We want to find the strain along [100] under uniaxial stress at which TiO2 (Pnma) has a minimum direct gap of 3.257 eV, give or take 0.010 eV. To get there, we run PBEsol in VASP. The runs are limited to 0, +0.5, +1 and +1.5 %, with nothing in between.

At 0 %, the result is 3.290 eV.

Too high on the first try, and that was at the end of the range, so there is nothing further in that direction. We go to +0.5 %, which comes out at 3.234 eV. Neither 0 % nor +0.5 % gets within the tolerance of the target, even though 3.257 eV falls between their results and there is no setting in between. Of the two, +0.5 % comes closest, at 3.234 eV. Drawing a line between them, we'd expect to reach the target near +0.29 %.